PET-MAD-S 1.6 calculations with UPET locate the biaxial strain in the (001) plane giving GaAlN2 (Cm) a volume per atom of 10.78 Å³ (tolerance 0.02 Å³). Calculations are available only at -2.4, -1.6, -0.8 and 0 %.

A first calculation at 0 % yields 10.90 Å³.

With the value too high, the next step follows from physics: stretching a crystal usually gives it more volume. Hence -0.8 %, giving 10.78 Å³.

This is within tolerance of the target, and no further runs are needed.